### Finding the pressure at which LuNbO4 (P-4m2) reaches a target minimum direct gap

For LuNbO4 (P-4m2), we look for the pressure that brings the minimum direct gap to 1.859 eV, within 0.006 eV. The runs are done with PBE in CP2K. The structures used here come from an earlier relaxation with PBEsol. Runs can only be done at 0, 5, 10 and 20 GPa. Nothing in between is available.

Starting at 0 GPa, the calculation returns 1.907 eV. With the first run at an extreme setting giving too high a value, there was only one way to go, and 10 GPa was run next, giving 1.857 eV. The target of 1.859 eV is met within the tolerance, and the search finishes after two runs. An exact value of 1.859 eV would lie at about 9.60 GPa, by interpolation between runs.